## Matching a wanted density in Sc2GeTe4 (I-4m2) by changing the biaxial strain in the (001) plane

For Sc2GeTe4 (I-4m2), I look for the biaxial strain in the (001) plane at which the density comes to 5.19 g/cm³, within 0.01 g/cm³, using MACE-MPA-0 in MACE 0.3.16. Keep in mind that the setup allows 0, +0.8, +1.6 and +2.4 % and nothing else.

The first result, at 0 %, is 5.39 g/cm³. At this point the result is too high, and stretching a crystal usually lowers its density. That points to +1.6 %, and the run there gives 5.26 g/cm³. Drawing a straight line through the last two results, I expect the target near +2.46 %. I run the nearest available setting, +2.4 %, and get 5.19 g/cm³. This meets the target 5.19 g/cm³ within the tolerance, so no further runs are needed.